For GeSnBi4Te8 (single layer), the strain along a shortest lattice vector under uniaxial stress is adjusted until the electron affinity comes to 4.39 eV, within 0.01 eV. The electron affinity is calculated with PBEsol in VASP 6.6.1. Runs are available only at -1, 0, +1 and +2 %.

The search starts at 0 %. The result is 4.32 eV. This is below the target. A second run at +2 % is needed to see the trend. It gives 4.46 eV. From a straight line through the last two runs, the target lies at about +1.0 %. At +1 %, the nearest setting, the result is 4.39 eV. This is within the tolerance of the target, so the search stops.